Which of 14 crystals that contain sodium had a Debye temperature of 299.37 K, within 20.00 K? The Debye temperature was calculated for one candidate at a time with PBEsol in VASP. Previous calculations supplied the starting point, namely the volume per atom of each candidate, listed here.

```
candidate           volume per atom (Å³)
NaMgAs (P4/nmm)                   22.718
NaPb (P4/mmm)                     27.471
Na3Sb (P6_3/mmc)                  28.839
KNaSb2O6 (R3)                     14.558
KNaTe (P4/nmm)                    34.209
BaNaHfNbO6 (F-43m)                13.315
NaGa2TlTe4 (I422)                 28.485
Na6SO5 (P3)                       13.934
Na2AlGaO4 (C2/m)                   9.923
Na3LiBr4 (Pm-3m)                  24.698
NaTiSnBiO6 (R3)                   12.236
NaLi3Te2 (Pn-3m)                  25.139
NaBi (P4/mmm)                     27.795
Na2Sb2Te3Se (Pm)                  29.425
```

For crystals that contain sodium, earlier results suggested that a larger volume per atom usually meant a lower Debye temperature, so the search followed that lead.

The first candidate was Na6SO5, with a Debye temperature of 333.98 K.

Too high, and the search moved to a larger volume per atom, choosing KNaSb2O6 (14.558 Å³), which gave 360.06 K.

The result for KNaSb2O6 moved away from the target, against the rule of thumb, so the volume per atom was not all that counted. The search went on. With the result too high, the next pick was Na3LiBr4, whose volume per atom was larger at 24.698 Å³. It gave 226.58 K.

With the result too low, the next pick was NaMgAs, whose volume per atom was smaller at 22.718 Å³. It gave 311.44 K.

With that result, the search had found its crystal after four runs.